**Finding the pressure that gives SnPbO3 (cubic perovskite) a set lattice parameter a**

At which pressure does the lattice parameter a of SnPbO3 (cubic perovskite) come to 4.048 Å, within 0.003 Å? We find out with revTPSS in VASP. Our data set gives results at 0, 2, 4 and 8 GPa only.

The search starts at 0 GPa, with a result of 4.079 Å. Our current result is too high. Because pressure usually shortens the lattice parameters, we choose 2 GPa next. That run gives 4.063 Å. The linear estimate from the last two runs is about 3.9 GPa. The nearest setting we can use is 4 GPa. The result is 4.048 Å. This lies within the tolerance of the target, so the search ends.